The task is to pick from 9 crystals that contain germanium the one whose minimum optical phonon frequency comes within 2 cm⁻¹ of 102 cm⁻¹. Calculations with SevenNet-0 in SevenNet 0.13.0 are run for one candidate at a time. For each candidate, the bulk modulus has been calculated before, and we gather these values in the table below.

| candidate | bulk modulus (GPa) |
|---|---|
| CoGe (P2_13) | 163.12 |
| ZrGeSn2O8 (Cmm2) | 182.53 |
| Pd4Si3Ge (R3) | 110.98 |
| Pd2Pt2Si3Ge (Pm) | 137.41 |
| Co3IrSi3Ge (Pm) | 189.82 |
| Zr3Co3SiGe2 (P-6) | 154.64 |
| Ge3Sn3N8 (R-3m) | 172.02 |
| LuVGe4 (F222) | 88.57 |
| Zr3Co3Si2Ge (P-62m) | 155.66 |

To guide the choice, we use what earlier results for crystals that contain germanium show, namely that a higher bulk modulus usually comes with a higher minimum optical phonon frequency.

For Pd4Si3Ge, our first candidate, the result is 57 cm⁻¹.

We are below the target and therefore move to a higher bulk modulus. For CoGe, at 163.12 GPa, we find 101 cm⁻¹.

The result meets the condition, so this is the crystal sought, found after two runs.